We looked for the volume per atom at which BiTe (rock salt) has a pressure of -2.6 GPa, to within 0.3 GPa, using PBE0 in VASP. Calculations could be set up at 31.824, 32.501, 33.178, 34.532 and 35.209 Å³ and at no other settings.

At 35.209 Å³, the first calculation gave -3.5 GPa. Because a smaller volume means a higher pressure and the last result was too low, the next setting followed directly: 34.532 Å³. Its run gave -2.7 GPa. It lay within the tolerance, and the search stopped there.